Question: which share of As replaced by P brings the band gap of GaInAs2 (R3m) to 0.207 eV, within 0.050 eV? Method: r2SCAN in GPAW 26.7.0. PBEsol was used for the preceding structure relaxation. Runs are available only at 16.7, 66.7, 83.3 and 100 %.

Starting at 66.7 % gives a value of 0.802 eV. Too high. A single run cannot show the direction, so 83.3 % is tried next. It gives 0.879 eV. Wrong direction. The search switches to 16.7 %. There the value is 0.207 eV. This lies close enough to the target of 0.207 eV. The search stops after three runs.

The table below lists every run in chronological order.

| share replaced (%) | band gap (eV) |
|---|---|
| 66.7 | 0.802 |
| 83.3 | 0.879 |
| 16.7 | 0.207 |